At which pressure the volume per atom of In4As3P (R3m) comes to 27.533 Å³, within 0.080 Å³, is settled here by calculations with PBEsol in VASP. Only the settings 0, 1, 2 and 4 GPa were available for the runs.

First, 2 GPa is tried, giving 26.661 Å³. It is known that pressure lowers the volume per atom. With the present value too low, the next run therefore uses 0 GPa, which yields 27.524 Å³. Since this result is close enough to the target of 27.533 Å³, the search ends.